The strain normal to the plane of GaP (wurtzite) is to be brought to 0.5 %, within 0.1 %. The required biaxial strain in the (10-10) plane is found by runs with PBEsol, done in VASP. Calculations can be carried out at -2, -1, +1 and +2 %, and at no other settings.

At +2 %, a first value of -1.0 % is obtained. The present value is too low. The side to search is set by a known relation: a crystal that is stretched in a plane usually gets thinner across it. Accordingly -1 % is used. It yields 0.6 %.

The tolerance is met, so no further runs are needed. Interpolated between runs, the exact value 0.5 % would lie at about -0.81 %.